Finding the biaxial strain in the (001) plane that gives Ge (diamond) the wanted volume per atom

Using SevenNet with SevenNet-l3i5, I searched for the biaxial strain in the (001) plane at which the volume per atom of Ge (diamond) comes to 24.3 Å³, within 0.1 Å³. The runs are limited to the following settings: -2.4, -1.2, 0, +1.2 and +2.4 %.

Starting at 0 % gives 23.8 Å³.

The value so far is too low. Since stretching a crystal usually gives it more volume, the next run goes to +1.2 %, which gives 24.1 Å³.

The last two runs, joined by a straight line, hit the target at roughly +2.0 %. +2.4 % is the nearest setting I can use, and it gives 24.4 Å³.

Close enough to the target of 24.3 Å³. Done after three runs.

For reference, these are all the runs from this search, in the order they were carried out.

```
strain (%)	volume per atom (Å³)
0	23.8
1.2	24.1
2.4	24.4
```